### Finding the biaxial strain in the (0001) plane that gives ZrHf4Ta5Si6 (P3) a chosen volume per atom

The question here is at which biaxial strain in the (0001) plane the volume per atom of ZrHf4Ta5Si6 (P3) reaches 17.28 Å³, within 0.05 Å³. I answered it with PBEsol calculations in GPAW 26.7.0. Results can be computed for 0, +1.2, +2.4 and +3.6 %, but not for any other setting.

The first run, at 0 %, gives 16.96 Å³.
So far the result is too low. Since stretching a crystal usually gives it more volume, the next setting should be +1.2 %. The run with +1.2 % gives 17.28 Å³.
The target of 17.28 Å³ is met within the tolerance. The search took two runs.